### Searching among crystals of space group P3m1 for a wanted maximum zone-centre phonon frequency without LO shift

Which of 16 crystals of space group P3m1 has a maximum zone-centre phonon frequency without LO shift of 311.2 cm⁻¹, within 8.0 cm⁻¹? To find out, I calculated the maximum zone-centre phonon frequency without LO shift for one candidate at a time. I used Stillinger-Weber in LAMMPS 22 Jul 2025.

For each candidate, the volume per atom is already known from earlier work. The table shows these values.

```
candidate     volume per atom (Å³)
Cd2Hg6Se3S5                  26.11
Zn6Te5Se                     27.38
Cd6Te2SeS3                   28.11
Hg3SeS2                      26.07
Cd5Hg3SeS7                   25.29
Zn4Cd4Te5S3                  27.26
Cd4Te3Se                     32.33
Zn5CdTeS5                    22.03
Cd3Hg3Te4Se2                 31.67
Cd6TeS5                      26.19
ZnCdTe2                      31.02
Cd5HgTeSe5                   28.74
ZnHg3Se4                     26.63
Zn5HgTe3S3                   25.01
Hg2TeSe                      30.84
Zn3Cd3Te5S                   29.52
```

Among crystals of space group P3m1, a larger volume per atom mostly goes with a lower maximum zone-centre phonon frequency without LO shift. This is known from earlier results. It helps us choose the next candidate.

I started with Hg2TeSe. The calculation gives 206.3 cm⁻¹.

This is too low. The next choice is ZnHg3Se4, which has a smaller volume per atom of 26.63 Å³. Its result is 311.0 cm⁻¹.

The result lies within the tolerance. This crystal is the answer, found after two runs.